For PdS (P4_2/m), the aim is to find the pressure at which the minimum direct gap becomes 0.88 eV, within 0.01 eV. This was done with HSE03, using VASP 6.6.1. I should mention that the geometries were relaxed with r2SCAN before these calculations were done. I should say that runs are possible at 0, 3, 6 and 12 GPa and at nothing in between.

The first setting tried was 0 GPa, and it gave 0.86 eV.
The first run was at one end of the available settings, and its result came out too low. That leaves only the settings on one side, so the next run used 6 GPa, which gives 0.90 eV.
A linear estimate from the last two runs gives about 3.0 GPa. The next run was therefore at 3 GPa, the nearest available setting, with a result of 0.88 eV.
That meets the target within the tolerance, so there was no need to go further. In all, the search used three runs.